We have been working through 14 crystals that contain lanthanum to find one with an elastic constant C12 of 36.6 GPa, within 3.0 GPa, by calculating the elastic constant C12 of each candidate in turn with PET-OMat-S in UPET.

The table below lists the volume per atom of the candidates, taken from calculations carried out earlier.

| candidate | structure | volume per atom (Å³) |
|---|---|---|
| LaTl3 | Cu3Au type | 29.518 |
| LaY2 | P-6m2 | 34.403 |
| LaNbC2 | R-3m | 14.801 |
| La4Se3 | R-3m | 31.163 |
| LaEuV2O8 | I-4m2 | 15.213 |
| La2FeCoSi2 | P-4m2 | 19.894 |
| LaOs3Pb2 | P6/mmm | 21.371 |
| LaCu2 | P6/mmm | 20.713 |
| LaBi | rock salt | 36.966 |
| LaPdSb2 | P4/nmm | 25.997 |
| LaFe3Sn2 | P6/mmm | 19.212 |
| LaNiPtSi2 | I4mm | 17.634 |
| La2VMnO6 | R-3 | 12.780 |
| La3InB | Pm-3m | 30.304 |

Since earlier work on crystals that contain lanthanum found that a larger volume per atom usually accompanies a lower elastic constant C12, the candidates were chosen with this in mind. Our starting point was LaNbC2, for which the calculation gave 86.1 GPa. The result was too high. We therefore chose a candidate with a larger volume per atom, LaPdSb2 with 25.997 Å³, and obtained 35.8 GPa. This is the crystal that was sought, so the search ended here after two runs.